The aim was to find which of 14 crystals of two elements had a mean nearest-neighbour distance of 2.373 Å, within 0.030 Å. The mean nearest-neighbour distance was calculated for one candidate at a time with SCAN+rVV10 in VASP 6.6.1.

The mean atomic mass of each candidate was already known and is listed below.

\begin{tabular}{lr}
\hline
candidate & mean atomic mass (u) \\
\hline
CdS (rock salt) & 72 \\
WMo (Cmmm) & 140 \\
TaO2 (P4\_2/mnm) & 71 \\
Al5Ag (P4/mmm) & 40 \\
Pt3Ru (P4/mmm) & 172 \\
AlN (rock salt) & 20 \\
SeO2 (Aea2) & 37 \\
HgS (P3\_221) & 116 \\
ZrS2 (CdI2 type) & 52 \\
PbO (Pbcm) & 112 \\
Ti5Ru3 (P4/mmm) & 68 \\
CdSe (rock salt) & 96 \\
Sb2Te3 (R-3m) & 125 \\
ScN (zinc blende) & 29 \\
\hline
\end{tabular}

For crystals of two elements, earlier results indicated that the mean nearest-neighbour distance was mostly larger when the mean atomic mass was higher. Candidates were picked on that basis.

Candidate 1, PbO, gave a mean nearest-neighbour distance of 2.236 Å.

Too low. A higher mean atomic mass was sought, and Sb2Te3, at 125 u, gave 3.042 Å.

A straight line through the last two results put the target at a mean atomic mass of about 114 u. Of the remaining candidates, HgS came nearest (116 u) and gave 2.371 Å.

The match was found here, after three runs.